Finding the strain along [1-100] under uniaxial stress that gives CdCu2SnO4 (P-3m1) a chosen volume per atom

We want to find the strain along [1-100] under uniaxial stress at which CdCu2SnO4 (P-3m1) has a volume per atom of 15.12 Å³, with a tolerance of 0.01 Å³. To do this, we run SevenNet-l3i5 calculations in SevenNet 0.13.0 at several settings. The available settings are -3, -2, -1 and 0 %. Any answer therefore has to be one of these values.

To start, we try 0 %, which gives 15.18 Å³. The result so far is too high. Since stretching a crystal usually gives it more volume, the next setting should lie on the side that corrects this, so we ran -1 %, which gave 15.12 Å³. The value is within the tolerance, which completes the search after two runs.